Finding the share of Rb replaced by Cs that gives RbF (rock salt) a chosen lattice parameter a

At which share of Rb replaced by Cs does the lattice parameter a of RbF (rock salt) come to 5.7932 Å, within 0.0200 Å? The following runs with r2SCAN in the unnamed code settle this. Only the settings 0, 25, 50, 75 and 100 % can be used for runs.

Our first setting is 50 %. The result is 5.8471 Å.

Since the result is too high and a single point says nothing about the direction, we add a run at 0 %, which gives 5.6359 Å.

Since the results at 0 % and 50 % bracket the target, we try 25 %, which lies between them, and get 5.7487 Å.

The workflow stops here and reports that no setting reaches the target. The target of 5.7932 Å lies between the results of the adjacent settings 25 % and 50 %, and neither is within the tolerance. Of the two, 25 % is closer, giving 5.7487 Å. A linear estimate between them suggests about 36 %.